For GaSb (zinc blende), we look for the biaxial strain in the (001) plane at which the in-plane stress comes to -0.829 GPa within 0.200 GPa. All runs use PBEsol and are done in VASP. Runs can be done at -2, -1, +1 and +2 %, but not at any setting in between or beyond.

At +2 %, the first result is 1.540 GPa. The current result is too high. Given that more stretching needs more tensile stress, the setting +1 % is the sensible next step, and it yields 0.781 GPa. A straight line through the last two runs reaches the target at about -1.1 %. The nearest available setting is -1 %, which gives -0.874 GPa. This result is close enough, so no further runs are needed.